The target is a volume per atom of 8.20 Å³ for Si3GeO8 (C2/m), with a tolerance of 0.01 Å³. We vary the strain along [001] under uniaxial stress and calculate each setting with PET-MAD-S 1.6 in UPET. Keep in mind that calculations can be run only at -1, 0, +1 and +2 %, so the answer has to be one of these settings.

Our starting point is 0 %, which gives 8.16 Å³. The result so far is too low, and stretching a crystal usually gives it more volume. On that basis the search continues with +1 %, which returns 8.20 Å³. With this result inside the tolerance, the search is complete. It took two runs in total.